# Selecting one of the crystals that contain ruthenium by its maximum zone-centre phonon frequency without LO shift

A crystal with a maximum zone-centre phonon frequency without LO shift of 683.8 cm⁻¹, within 20.0 cm⁻¹, is sought among 12 crystals that contain ruthenium. One candidate at a time is calculated with LDA in SIESTA 5.4.2. For each candidate, the mean nearest-neighbour distance has been calculated before. These values are summarised in the table that follows.

```json
[
  {"candidate": "Ru3Ge (Cu3Au type)", "mean nearest-neighbour distance (Å)": 2.67},
  {"candidate": "RuW (P4/mmm)", "mean nearest-neighbour distance (Å)": 2.71},
  {"candidate": "BaRuO3 (cubic perovskite)", "mean nearest-neighbour distance (Å)": 2.14},
  {"candidate": "SrRu2O6 (P-31m)", "mean nearest-neighbour distance (Å)": 1.98},
  {"candidate": "NiRu (P4/mmm)", "mean nearest-neighbour distance (Å)": 2.54},
  {"candidate": "IrRuO4 (Cmmm)", "mean nearest-neighbour distance (Å)": 1.93},
  {"candidate": "TaCo2Ru (P4/mmm)", "mean nearest-neighbour distance (Å)": 2.58},
  {"candidate": "TaAlRu2 (Heusler)", "mean nearest-neighbour distance (Å)": 2.63},
  {"candidate": "LiSc2Ru (Heusler)", "mean nearest-neighbour distance (Å)": 2.76},
  {"candidate": "Ta2RuW (P4/mmm)", "mean nearest-neighbour distance (Å)": 2.73},
  {"candidate": "TiAlRu2 (Heusler)", "mean nearest-neighbour distance (Å)": 2.59},
  {"candidate": "AlRu (CsCl type)", "mean nearest-neighbour distance (Å)": 2.56}
]
```

For crystals that contain ruthenium, earlier results link the mean nearest-neighbour distance to the maximum zone-centre phonon frequency without LO shift. Those with a larger mean nearest-neighbour distance mostly have a lower maximum zone-centre phonon frequency without LO shift. The search makes use of this trend.

1. The search starts with LiSc2Ru, which gives 409.9 cm⁻¹.
2. The result is below the target. A smaller mean nearest-neighbour distance is chosen next: BaRuO3, with 2.14 Å, which gives 570.9 cm⁻¹.
3. The value lies below the target. The next choice is SrRu2O6, with a smaller mean nearest-neighbour distance of 1.98 Å. It gives 678.6 cm⁻¹.

The crystal therefore meets the target. No further candidates were examined.